Searching among crystals of space group P4/mmm that contain platinum for a particular elastic constant C12

The task: find among 12 crystals of space group P4/mmm that contain platinum one whose elastic constant C12 is 185.71 GPa, within 8.00 GPa. I worked through the candidates one at a time with PBEsol in VASP 6.6.1.

I started from earlier calculations, which provide the formation energy of every candidate, as listed below.

\begin{tabular}{lr}
\hline
candidate & formation energy (eV/atom) \\
\hline
NbCo2Pt & -0.40 \\
NbPtRh2 & -0.62 \\
NiPt2Sn & -0.38 \\
Rb2PtCl4 & -1.39 \\
Al5Ni4Pt & -0.73 \\
Ga2NiPt & -0.45 \\
Co2NiPt & -0.06 \\
FeNiPt2 & -0.19 \\
K2PtCl4 & -1.38 \\
Al4CoPtRu2 & -0.76 \\
Ti2PtW & -0.54 \\
Mn2NiPt & -0.09 \\
\hline
\end{tabular}

Among crystals of space group P4/mmm that contain platinum, earlier results suggest that a higher formation energy mostly goes with a higher elastic constant C12. That gave me a way to choose.

I began with K2PtCl4 and got 6.05 GPa.

The result is below the target, so I picked NiPt2Sn, whose formation energy is higher at −0.38 eV/atom. It gives 178.72 GPa.

With this, the search is over: this crystal is the one I was after.